Using VASP 6.6.1 with PBEsol, we locate the strain along [100] under uniaxial stress at which Ga8As5P3 (P2) reaches a mean nearest-neighbour distance of 2.3774 Å to within 0.0007 Å. The available settings are limited to -2.25, -1.5, -0.75 and 0 %.

The first run, at 0 %, gives 2.3917 Å. So far the result is too high. From physics, stretching a crystal usually moves its atoms apart. This points to −0.75 %, and the run gives 2.3877 Å.

A linear estimate from the last two runs places the target near −2.68 %. We run the closest available setting, −2.25 %, and obtain 2.3775 Å. This lies within the tolerance of the target, and the search ends here.

All runs from the procedure above appear in the following table in the order we carried them out.

```
strain (%)  mean nearest-neighbour distance (Å)
0                                        2.3917
−0.75                                    2.3877
−2.25                                    2.3775
```